Using PET-OMAD-S in UPET, we calculate the shear modulus of 12 crystals of space group Pm-3m one at a time until one comes to 31.7 GPa, within 3.0 GPa. For reference, the table below lists the volume per atom of every candidate, taken from earlier calculations.

```
candidate,volume per atom (Å³)
Rb3AgBr4,35.35
Mg3PbSe4,22.82
BaSr3Te4,37.62
LuRh3B,14.02
Li4I3Br,24.34
Pb4Se3S,27.78
Lu3ZrP4,19.42
LaY3S4,21.46
MgZn3O4,9.63
CaPb3Te4,33.01
Ta3AlC,15.23
Cs3KCl4,38.97
```

The choice is guided by what earlier results show for crystals of space group Pm-3m, namely that a larger volume per atom mostly comes with a lower shear modulus. For the first candidate, Pb4Se3S, the calculation gives 22.6 GPa. Since this falls short, we choose a candidate with a smaller volume per atom, namely Mg3PbSe4 (22.82 Å³). Its result is 32.7 GPa. Since the result lies within the tolerance, this is the crystal sought and no further candidates need checking.